## Target effective hole mass among crystals that contain lead

Goal: an effective hole mass of 0.977 mₑ, within 0.030 mₑ, among 8 crystals that contain lead. One candidate per run, calculated with PBEsol in VASP.

Each candidate's band gap, as obtained in earlier calculations, is given here.

| candidate | band gap (eV) |
|---|---|
| ZnHgPbS3 (C2) | 0.4 |
| ZrTiPb2O6 (I4/m) | 2.0 |
| ZrTiSnPbO6 (Imm2) | 1.6 |
| Nb2Sn2Pb4O13 (Imm2) | 1.4 |
| CdPb3Se2S2 (R-3m) | 0.4 |
| Rb2SnPbIBr5 (Pmmm) | 0.6 |
| PbBrCl (Cmmm) | 2.5 |
| Si3GePb2C6 (P31m) | 1.2 |

Earlier results for crystals that contain lead indicate that those with a larger band gap mostly have a larger effective hole mass, and the search uses this.

Si3GePb2C6 comes first and gives 0.428 mₑ. This is too low, so the next candidate has a larger band gap: PbBrCl, with 2.5 eV. It gives 0.992 mₑ. This crystal is the match, found after two runs.